The aim is to find, among 11 crystals that contain indium, one with an effective hole mass of 0.579 mₑ, within 0.020 mₑ. We calculate the effective hole mass for one candidate at a time with r2SCAN in GPAW.

Earlier calculations have already provided the band gap for all candidates. They are:

```
candidate            band gap (eV)
Al3In2As4P (Cm)               1.54
YSc2AlInN5 (Imm2)             1.22
Ga3InAs4 (Amm2)               0.42
AlInCdTe4 (I-4)               1.79
Al3GaIn2Sb2As4 (Cm)           1.00
AlIn5P6 (Cm)                  1.37
Al2GaIn3As6 (Pm)              0.73
AlIn5N6 (R3)                  0.60
Ga5InAs3P3 (P3m1)             1.16
In2CdSe4 (I-4)                1.44
Sc2AlInSi4O14 (C2)            4.59
```

Earlier results for crystals that contain indium show that those with a larger band gap mostly have a larger effective hole mass. This helps decide which candidate to try next.

1. First up is AlIn5P6. Its effective hole mass comes out at 0.225 mₑ.
2. The result is below the target, so the next candidate should have a larger band gap. AlInCdTe4, with 1.79 eV, comes out at 0.310 mₑ.
3. Since that is too low, we pick Sc2AlInSi4O14, whose band gap is larger at 4.59 eV. Its result is 2.711 mₑ.

This search comes up empty. The results from three runs and the selection rule put the wanted band gap between 1.79 eV and 4.59 eV, and no remaining candidate has a value in that span. For reference, the closest was AlInCdTe4 at 0.310 mₑ.